The question now is at which pressure the lattice parameter c of H4C9N2O (C2/m) reaches 3.67 Å, to within 0.04 Å. I answer it with r2SCAN+D4 calculations in the unnamed plane-wave code. Keep in mind that the only settings I am able to compute are 0, 2, 4 and 6 GPa.

The first run, at 4 GPa, gives 3.44 Å. Since the value is too low and pressure usually shortens the lattice parameters, I shift to 0 GPa. The result there is 3.74 Å. One result at 0 GPa and one at 4 GPa enclose the target. The run at 2 GPa, between the two, gives 3.55 Å. The target 3.67 Å lies between the results for 0 GPa and 2 GPa, which are neighbouring settings, but neither is close enough. The nearer of the two is 0 GPa, with 3.74 Å. A straight line between them would reach the target at about 0.7 GPa.